### Matching a wanted formation energy among crystals that contain cadmium

Which of 13 crystals that contain cadmium has a formation energy of -0.552 eV/atom, within 0.060 eV/atom? To answer this, the candidates are calculated one at a time with SevenNet-l3i5 in SevenNet.

For each candidate, the mean nearest-neighbour distance is already known from earlier calculations. The following table gives these values.

| candidate | structure | mean nearest-neighbour distance (Å) |
|---|---|---|
| Mg2ZnCd3O6 | P2/m | 2.121 |
| CdPb5Se2S4 | C2/m | 2.873 |
| CdPbSb4O12 | P-31m | 2.073 |
| MnCdTe2 | P-3m1 | 2.940 |
| MgCd2N2 | I4/mmm | 2.117 |
| CdAg2SnS4 | Ama2 | 2.485 |
| Ca3CdO4 | P4/mmm | 2.390 |
| Zn2CdO3 | C2 | 2.039 |
| MgZn2CdSe4 | Amm2 | 2.524 |
| AlGa2Cd3Bi3Te3 | Cm | 2.779 |
| InCdAg2 | Pmm2 | 2.966 |
| CdHgS2 | R3m | 2.582 |
| ZnCd3Te2SeS | Pm | 2.601 |

For crystals that contain cadmium, a larger mean nearest-neighbour distance mostly goes with a higher formation energy. The search uses this as a guide.

The search begins with InCdAg2, which gives -0.039 eV/atom. This is too high. So the next candidate should have a smaller mean nearest-neighbour distance. It is AlGa2Cd3Bi3Te3, with a mean nearest-neighbour distance of 2.779 Å. It gives -0.207 eV/atom. By a linear estimate, the target needs a mean nearest-neighbour distance of about 2.395 Å. Among the remaining crystals, Ca3CdO4 is closest (2.390 Å). It gives -2.488 eV/atom. This lies below the target. A crystal with a larger mean nearest-neighbour distance is tried next: ZnCd3Te2SeS, at 2.601 Å. The result is -0.534 eV/atom. So this crystal meets the target of -0.552 eV/atom. The search stops.